### Selecting from crystals that contain silicon by volume per atom

The question is which of 12 crystals that contain silicon has a volume per atom of 10.266 Å³ to within 0.600 Å³. The volume per atom is obtained candidate by candidate from PET-MAD-S 1.6 calculations in UPET 0.3.1. For each candidate, the mean atomic mass is known in advance, as the following table shows.

```
candidate          mean atomic mass (u)
SiB6 (Pm-3m)                         13
Ti2NbWSi4 (Pmm2)                     61
Si2GeSn3 (Imm2)                      81
Si3Ge2C (Imm2)                       40
ScVSi2 (Pmn2_1)                      38
SiGe2 (C2/c)                         58
TiNbMo2Si4 (Pmm2)                    56
Si5Sn7 (Pm)                          81
CoNi3Si8 (Cmmm)                      38
HfTi7Si8 (Pmmm)                      46
Si3GeSnC3 (Pm)                       39
SiGe (P-3m1)                         50
```

Earlier results for crystals that contain silicon show that those with a higher mean atomic mass mostly have a larger volume per atom, and we use this to guide the choice of the next candidate. Beginning with SiGe2, we find a volume per atom of 21.883 Å³. That is too high, so the next candidate should have a lower mean atomic mass: ScVSi2, with 38 u, which gives 15.234 Å³. The result is too high, so we pick SiB6, which has a lower mean atomic mass of 13 u. Its calculation gives 9.907 Å³. The search is thus finished after three runs, since this crystal is the one we set out to find.